### Effective electron mass of crystals that contain arsenic: search for a set value

We seek, among 10 crystals that contain arsenic, one whose effective electron mass is 0.135 mₑ within 0.010 mₑ, calculating the effective electron mass of one candidate at a time with LDA in PySCF. The geometries used here come from a relaxation with PBEsol.

Values of minimum direct gap from earlier calculations are as follows.

```
candidate	structure	minimum direct gap (eV)
Al2InAsP2	P3m1	1.5
BAs	zinc blende	3.3
Al4AsP3	P-4m2	1.4
Al2InSb2As	I-4m2	0.4
Al2InAs3	P3m1	0.7
LiMgAs	half-Heusler	1.6
Al3GaSb2As2	P-4m2	0.7
Al2AsP	P-4m2	1.4
Al4Sb3As	P-4m2	0.9
BaLiAs	P6_3/mmc	0.9
```

Earlier results for crystals that contain arsenic show that those with a larger minimum direct gap mostly have a larger effective electron mass. This guides the choice among the candidates.

The first candidate is BAs. Its effective electron mass: 0.291 mₑ.

The result exceeds the target. Next: LiMgAs, whose minimum direct gap is smaller (1.6 eV). Result: 0.129 mₑ.

This crystal is the one sought, and the search ends.